We want the strain along [0001] under uniaxial stress at which Si3C (P3m1) has a maximum zone-centre phonon frequency without LO shift of 844 cm⁻¹, within 1 cm⁻¹. The calculations for this are done with Tersoff in LAMMPS. We can only run the calculations at the following settings: -0.5, 0, +0.5 and +1 %. Values in between are not available.

We start at +0.5 % and get 851 cm⁻¹. That is too high, and one run alone does not tell us which way to go, so we make a second run at 0 %. It gives 858 cm⁻¹.

Following a straight line through the last two runs, the target should be at about +1.00 %. So we try +1 %, the nearest available setting, and get 844 cm⁻¹. That is close enough to the target of 844 cm⁻¹, so the search stops here after three runs.